In this exercise we look for the share of P replaced by Sb at which ZnGeP2 (I-42d) has a longitudinal speed of sound of 4.0 km/s, within 0.1 km/s. The calculations are done with PBEsol in the unnamed plane-wave code. Only the settings 0, 25, 50, 75 and 100 % are open to calculation, so the search proceeds over this list alone.

Starting at 0 %, we find 6.0 km/s. With the first setting taken from one end of the range, the value it gives is too high, and so the search can only continue in one direction. Moving on to 25 %, we obtain 5.3 km/s. Drawing a straight line through the last two results, we expect the target near 71 %. We therefore run at 75 %, the closest setting available, and obtain 4.3 km/s. A linear estimate from the last two points puts the target at roughly 90 %, so the next run is at 100 %, the nearest setting we can use. It yields 4.0 km/s. This falls within the tolerance, and with it the search ends after four runs in all.